Calculations with LAK in VASP determine the strain along [111] under uniaxial stress at which the volume per atom of TaC (rock salt) comes to 11.27 Å³, within 0.01 Å³. Calculations are available only at -1.5, 0, +1.5 and +3 %.

First run: 0 %, with 11.34 Å³.

With the value too high and given that stretching a crystal usually gives it more volume, the next run uses −1.5 %. It gives 11.27 Å³. This meets the target within the tolerance, and no further runs are needed.